The thickness of a film with (010) faces at which the density of states near the Fermi level of Ta2NbCN2 (Amm2) attains 0.544 states/eV per atom, to within 0.040 states/eV per atom, is to be determined. For this purpose, calculations are carried out with PBEsol using Quantum ESPRESSO. The settings open to calculation are restricted to 4.6, 9.2, 13.7 and 18.3 Å.

At 13.7 Å, the first run yields 0.417 states/eV per atom. This falls short of the target, but one run alone does not reveal how the value responds to the setting. A second run at 4.6 Å gives 1.112 states/eV per atom. The results at 4.6 Å and 13.7 Å bracket the target. A run is therefore made at 9.2 Å, between them, and yields 0.520 states/eV per atom. Since this falls within the tolerance, the search is complete, three runs having been made.